For ZrCu (Cm), the density should reach 7.337 g/cm³, give or take 0.006 g/cm³. The setting varied is the biaxial strain in the (001) plane, and each run uses PBE in GPAW 26.7.0. Runs are available only at the following settings: -0.75, 0, +0.75 and +1.5 %.

Starting at 0 %, the calculation gives 7.308 g/cm³. At this point the value is too low. We know that stretching a crystal usually lowers its density. Following that, the next choice is −0.75 %, and the result is 7.339 g/cm³. This result is close enough to the target of 7.337 g/cm³, and the search stops after two runs. To hit 7.337 g/cm³ exactly, interpolation between the runs gives a setting of about −0.702 %.